We have 12 crystals that contain niobium and want one with a Young's modulus of 136.64 GPa, allowing 20.00 GPa. Calculations with PET-OMat-S in UPET 0.3.1 are made for one candidate at a time. Earlier calculations have already provided the mean nearest-neighbour distance for all candidates. They are collected in the following table.

\begin{tabular}{lrr}
\hline
candidate & structure & mean nearest-neighbour distance (Å) \\
\hline
ZrNbNi2Si4 & Pmmm & 2.625 \\
Ti4NbCrN6 & P-3m1 & 2.117 \\
NbMo & P4/nmm & 2.777 \\
Hf2TiNbO8 & Pmmm & 2.043 \\
TiNbAl2Ni4 & P4/mmm & 2.564 \\
Hf2TiNb2C5 & I4mm & 2.218 \\
CsNaNbSe2 & P3m1 & 2.891 \\
Ca4NbSbS8 & C2/m & 2.579 \\
ZrTaNbN3 & P3m1 & 2.217 \\
Nb2SiN3 & P-3m1 & 2.074 \\
NbGaRhRu & P4mm & 2.651 \\
Ta5NbN6 & Imm2 & 2.101 \\
\hline
\end{tabular}

For crystals that contain niobium, earlier results suggest that mean nearest-neighbour distance and Young's modulus mostly move in opposite directions. A candidate with a larger mean nearest-neighbour distance is therefore likely to have a lower Young's modulus, and we choose accordingly. Our first candidate, Hf2TiNb2C5, has a Young's modulus of 432.19 GPa. This is too high, so we turn to a crystal with a larger mean nearest-neighbour distance: CsNaNbSe2, whose mean nearest-neighbour distance is 2.891 Å. It gives 23.19 GPa. Joining the last two results by a straight line, we expect the target at a mean nearest-neighbour distance near 2.704 Å. The closest remaining candidate is NbGaRhRu (2.651 Å), which gives 153.24 GPa. This value is within the tolerance, so this crystal is the one we wanted.